In this protocol the maximum atomic spin moment of 14 crystals that contain europium is calculated one crystal after the other with PBE+U in VASP 6.6.1 until one of them reaches 6.72 μB within 0.01 μB.

The following table lists the volume per atom of each candidate, as known from earlier calculations.

| candidate | volume per atom (Å³) |
|---|---|
| LiEuAs (Pnma) | 22.89 |
| Eu5Ir3Pb2 (I2_13) | 28.23 |
| Eu2CdAu2 (P4/mbm) | 27.87 |
| Eu5Zn5In (P-6m2) | 27.45 |
| Eu2Rh9B6 (P6/mmm) | 14.00 |
| Eu4YGa15 (R-3m) | 21.47 |
| EuCu9Sn4 (I4/mcm) | 17.00 |
| Eu3Al4Pt4 (Cmcm) | 22.25 |
| EuCoNiBi2 (P4/nmm) | 22.54 |
| Eu3Al7Pt2 (R-3m) | 20.86 |
| EuCd8Ag4 (I4/mmm) | 22.19 |
| EuMn4P12 (Im-3) | 14.86 |
| Ca4EuNi5 (P2_1/m) | 22.30 |
| Eu5In4Au2 (Pbam) | 30.03 |

The choice of candidate follows a trend seen in earlier results for crystals that contain europium: where the volume per atom is larger, the maximum atomic spin moment is mostly larger as well.

For Eu5Zn5In, with which the search opens, the result is 6.78 μB. This is too high, so the next candidate should have a smaller volume per atom. We choose Eu3Al7Pt2, whose volume per atom is 20.86 Å³, and obtain 6.74 μB. The straight line through the last two results hits the target near 17.56 Å³ in volume per atom. Of the crystals left, EuCu9Sn4 is nearest, with 17.00 Å³. It comes out at 6.73 μB. That agrees with the target of 6.72 μB closely enough, so this is the crystal in question, and the search stops.